I tried to identify which of 16 films that contain rhodium has a density of states near the Fermi level matching 0.42 states/eV per atom within 0.04 states/eV per atom. For this I ran PBE calculations in VASP, one candidate at a time. For each candidate, the mean nearest-neighbour distance is known from earlier calculations, as shown in the following table.

```
candidate       crystal structure                     film  mean nearest-neighbour distance (Å)
AlFeRh2(110)                    –   8 Å, Fe at the surface                                 2.55
TiAlRh2(110)                    –   8 Å, Ti at the surface                                 2.58
Rh3Mo(0001)              P6_3/mmc                    8.7 Å                                 2.60
Nb2Rh3Ir3(111)                  –   9 Å, Rh at the surface                                 2.64
Pt2Rh(0001)                     –  14 Å, Pt at the surface                                 2.74
Co4Rh(10-10)                    –  11 Å, Rh at the surface                                 2.47
RhIrO4(100)                  Cmmm                    6.4 Å                                 1.96
Ag2Rh(0001)                     –  14 Å, Rh at the surface                                 2.86
RhRe(110)                  P4/mmm                    9.5 Å                                 2.61
Rh3Ir2(111)                     –  11 Å, Ir at the surface                                 2.68
Fe2CoRh(001)                 Cmcm                    4.1 Å                                 2.41
Rh3W(0001)               P6_3/mmc                    4.4 Å                                 2.52
RhRuO4(001)                P2_1/c                   10.3 Å                                 1.92
FeRh(110)               CsCl type                   12.8 Å                                 2.57
CuRh(11-20)               WC type                    8.0 Å                                 2.53
RhSi(010)                  P2_1/c                    4.6 Å                                 2.38
```

My choice was guided by a trend in earlier results for films that contain rhodium: those with a larger mean nearest-neighbour distance mostly also have a higher density of states near the Fermi level. My first calculation was for TiAlRh2(110), with a result of 0.82 states/eV per atom. To bring the result down, I went to RhSi(010), which has a smaller mean nearest-neighbour distance (2.38 Å). Its result was 0.44 states/eV per atom. This crystal matches the target of 0.42 states/eV per atom within the tolerance, which ended my search.